We want to find the pressure at which ZnSO4 (F-43m) has a mean nearest-neighbour distance of 1.5228 Å, within 0.0010 Å. To find it, we use calculations with PBEsol, carried out in Quantum ESPRESSO. Calculations are available only at the following settings: 0, 1.5, 3, 4.5 and 6 GPa.

We start at 0 GPa and obtain 1.5447 Å. The value so far is too high. Since pressure usually brings the atoms closer together, the next setting should lie on the side this indicates, so we try 3 GPa. It gives 1.5329 Å. A linear estimate from the last two runs puts the target at about 5.6 GPa. The nearest setting we can use is 6 GPa, and it gives 1.5226 Å. With this, the target of 1.5228 Å is met within the tolerance, and the search is complete.